**Screening films that contain magnesium for a target density of states near the Fermi level**

This entry searches 16 films that contain magnesium for a density of states near the Fermi level of 0.23 states/eV per atom within 0.03 states/eV per atom, calculating one candidate at a time by PBEsol in the unnamed plane-wave code.

The mean nearest-neighbour distance of each candidate is known from earlier calculations and is listed below.

| candidate | crystal structure | film | mean nearest-neighbour distance (Å) |
|---|---|---|---|
| BaMgCdGe2(100) | – | 9 Å, Cd at the surface | 2.8012 |
| Mg3NiO4(10-10) | – | 12 Å, Ni at the surface | 1.9462 |
| MgNi2Ag2(100) | – | 8 Å, Mg at the surface | 2.5604 |
| Mg3Al2B10(10-11) | – | 11 Å, Al at the surface | 1.9360 |
| MgAl3In2(010) | – | 7 Å, In at the surface | 2.8351 |
| Mg3Au2B10(10-11) | – | 11 Å, Au at the surface | 1.9233 |
| CeMgAl6(111) | – | 10 Å, Mg at the surface | 2.8727 |
| MgNi2P(100) | Pnma | 6.4 Å | 2.2948 |
| Mg5Ni2O7(110) | – | 10 Å, Ni at the surface | 2.0350 |
| MgGa5Pt6(110) | – | 10 Å, Mg at the surface | 2.5191 |
| YMgAg(10-10) | P-62m | 13.1 Å | 2.8746 |
| MgPd2Pt5(100) | I4/mmm | 9.7 Å | 2.7028 |
| MgZnCuO3(11-20) | P3m1 | 8.0 Å | 1.8940 |
| MgHf2In4(100) | – | 10 Å, Mg at the surface | 2.9599 |
| Mg2Hf3B10(11-20) | – | 8 Å, Mg at the surface | 1.9522 |
| Mg3Fe3Br2F10(100) | – | 10 Å, Br at the surface | 2.0695 |

Earlier results for films that contain magnesium show that those with a larger mean nearest-neighbour distance mostly have a higher density of states near the Fermi level, and I use this to guide the choice.

I start with MgAl3In2(010) and obtain 0.45 states/eV per atom. Since the result lies above the target, I choose a candidate with a smaller mean nearest-neighbour distance. It is MgGa5Pt6(110) (2.5191 Å), and the result is 0.37 states/eV per atom. From the last two results, a straight line points to a mean nearest-neighbour distance of about 1.9661 Å. I take Mg2Hf3B10(11-20), whose mean nearest-neighbour distance of 1.9522 Å is the closest remaining, and get 0.24 states/eV per atom. With this result the crystal matches the target, and I stop.